## Cu2AgAu (P3m1): biaxial strain in the (10-10) plane needed for a given volume per atom

Target: a volume per atom of 14.50 Å³ (within 0.03 Å³) for Cu2AgAu (P3m1). The biaxial strain in the (10-10) plane is varied and each setting is calculated with PET-MAD-S 1.6 in UPET. The entries for this crystal cover -2.4, -1.2, 0, +1.2 and +2.4 % and no other settings.

At 0 %, the starting point, the result is 14.80 Å³. So far the value is too high. It is known that stretching a crystal usually gives it more volume. Accordingly -2.4 % is tried next and yields 14.50 Å³. With this run the target of 14.50 Å³ is reached within the tolerance, after two runs in all.